Tuning the density of WSeS (P-3m1) by strain along [1-100] under uniaxial stress

The task is to find the strain along [1-100] under uniaxial stress that brings the density of WSeS (P-3m1) to 8.742 g/cm³ within 0.010 g/cm³. To this end, calculations were performed with PBE+D3(BJ) in VASP. It should be noted that results can be obtained only at -1.2, 0, +1.2 and +2.4 %.

The initial run was made at 0 % and produced 8.776 g/cm³. The value obtained so far is too high. Since stretching a crystal usually lowers its density, the next run was made at +1.2 %, which gives 8.707 g/cm³. No setting was found. The settings 0 % and +1.2 % are neighbours, and their results enclose the target of 8.742 g/cm³, but each lies outside the tolerance. The result of 0 %, 8.776 g/cm³, is the closer one. By linear interpolation, the target corresponds to approximately +0.6 %.